## Matching a wanted minimum direct gap among crystals that contain germanium

Here the question is which crystal among 11 crystals that contain germanium reaches a minimum direct gap of 2.8 eV, within 0.2 eV. We calculate the minimum direct gap candidate by candidate with G0W0@PBE in VASP 6.6.1. The structures entering these calculations come from an earlier relaxation with PBEsol.

Below you find the mean atomic mass of each candidate, taken as known before the search starts.

| candidate | structure | mean atomic mass (u) |
|---|---|---|
| HfGeSn2N4 | Cm | 68 |
| SiGe3 | Pmn2_1 | 61 |
| Y2SiGeO7 | Cm | 36 |
| HfGeO4 | Pmmn | 53 |
| Si5Ge3 | Pmm2 | 45 |
| Si3GeO8 | C2 | 24 |
| Si9Ge | I-4 | 33 |
| HfSiGePbO8 | P2 | 51 |
| Cs2Ge2Br3Cl3 | Cm | 76 |
| SiGe3O8 | Immm | 31 |
| Si2Ge3Sn | I-4m2 | 65 |

We can guide the search with a trend seen in earlier results for crystals that contain germanium: where the mean atomic mass is higher, the minimum direct gap is mostly smaller. The calculation for HfGeSn2N4, our first candidate, yields 2.1 eV. Because the value is below the target, we look for a lower mean atomic mass and take Si2Ge3Sn (65 u). Its result is 0.7 eV. The rule of thumb fails for Si2Ge3Sn, whose result lies further from the target than before. The mean atomic mass alone does not settle the matter, and we carry on. Because the value is below the target, we look for a lower mean atomic mass and take HfSiGePbO8 (51 u). Its result is 2.7 eV. The search among the crystals is complete, since this one meets the target of 2.8 eV.